At what pressure is the volume per atom of SnTe (Pnma) equal to 30.72 Å³, within 0.20 Å³? rev-vdW-DF2 calculations in VASP give the answer. The available settings are 0, 1, 2, 3 and 4 GPa, and no others can be run.

A run at 0 GPa yields 31.93 Å³. So far the result is too high. Because pressure lowers the volume per atom, the search moves to 2 GPa, which gives 29.94 Å³. A straight line through the last two runs reaches the target at about 1.2 GPa. The nearest available setting is 1 GPa, which gives 30.82 Å³. 1 GPa gives 30.82 Å³. That meets the target, after three runs.

All runs described above are collected here in the order of execution.

| pressure (GPa) | volume per atom (Å³) |
|---|---|
| 0 | 31.93 |
| 2 | 29.94 |
| 1 | 30.82 |